**The formation energy across crystals that contain molybdenum: locating a target value**

We search 10 crystals that contain molybdenum for one with a formation energy of −0.754 eV/atom within 0.020 eV/atom, calculating formation energy with PBE+D3(BJ) in VASP for one candidate at a time. From earlier calculations, the candidates have the following mean nearest-neighbour distances:

| candidate | structure | mean nearest-neighbour distance (Å) |
|---|---|---|
| WMo3S8 | Imm2 | 2.4001 |
| Mo3SnS8 | Pmm2 | 2.4247 |
| Mo2Se3S | C2/m | 2.4634 |
| W2Mo2Te7Se | Pm | 2.6931 |
| Mo2PS2 | R-3m | 2.4018 |
| Mo4TeSe7 | Pm | 2.5432 |
| Mo2Se3S | P-3m1 | 2.4864 |
| MoPI | P6_3mc | 2.5479 |
| W3MoSe8 | Cmcm | 2.5334 |
| TaMoSb2Cl2 | P-6m2 | 2.6696 |

Earlier results for crystals that contain molybdenum show that a larger mean nearest-neighbour distance mostly accompanies a higher formation energy. This trend guides the choice of candidates.

Initial candidate: TaMoSb2Cl2, with −0.329 eV/atom.

This is above the target, so the next candidate has a smaller mean nearest-neighbour distance: Mo2Se3S (P-3m1), with a mean nearest-neighbour distance of 2.4864 Å. It gives −0.753 eV/atom.

This crystal is therefore identified as the one sought, and no further candidates are examined.